# Picking one of the crystals that contain gallium by its band gap

We have 15 crystals that contain gallium. We want one with a band gap of 0.60 eV, give or take 0.10 eV. Each candidate is calculated in turn, using HSE12 in VASP. Keep in mind where the structures come from. They were relaxed earlier with r2SCAN.

To guide the choice, we use the mean atomic mass. It is known for all candidates, as listed below.

| candidate | structure | mean atomic mass (u) |
|---|---|---|
| AlGaTeSeS | Cc | 67 |
| Ga2TeSeS | Cc | 76 |
| SrGaSiH | P3m1 | 47 |
| Ga2BP3 | I-4m2 | 41 |
| Ga2In5Sb7 | R3m | 112 |
| Al2Ga4Sb3As3 | P3m1 | 77 |
| GaN | rock salt | 42 |
| Ga2In5As7 | R3m | 88 |
| AlGa3Te2Se2S2 | P1 | 71 |
| ZnGa2In2CuO8 | Pm | 45 |
| InGaZnO4 | R3m | 45 |
| GaSbO4 | C2/m | 43 |
| Ga4In2Sb3As3 | P3m1 | 92 |
| Al3GaTe2Se2S2 | P1 | 63 |
| AlGaB2N4 | R3m | 22 |

Among crystals that contain gallium, a higher mean atomic mass mostly goes with a smaller band gap. This guides our choice.

We begin with AlGaB2N4. Its calculated band gap is 4.39 eV.

Too high, so the next pick has a higher mean atomic mass. That is Ga4In2Sb3As3, at 92 u, and it comes out at 0.38 eV.

Draw a straight line through the last two results. It puts the target at a mean atomic mass of about 88 u. Of the candidates left, Ga2In5As7 comes nearest, at 88 u. It gives 0.61 eV.

This crystal meets the target, 0.60 eV, and we stop after three runs.